Using HSE06@PBE in GPAW 26.7.0, we search for the thickness of a film with (11-20) faces at which the band gap of MgO (P6_3/mmc) equals 4.593 eV, give or take 0.004 eV. Note for reference: the atomic positions and cells were relaxed with PBEsol before these calculations were run. Calculations are available only at 5.2, 7, 8.7 and 10.5 Å, so the answer has to be one of these settings.

The search opens with a run at 8.7 Å, which gives 4.613 eV. The value is above the target. With only one point we cannot tell the direction, so we try 5.2 Å as well, which gives 4.545 eV. The target lies between the results at 5.2 Å and 8.7 Å, so the next run is at 7 Å, between the two. It gives 4.591 eV. That is close enough to 4.593 eV, and the search stops after three runs.

The complete sequence of runs is set out in the following table.

| thickness (Å) | band gap (eV) |
|---|---|
| 8.7 | 4.613 |
| 5.2 | 4.545 |
| 7 | 4.591 |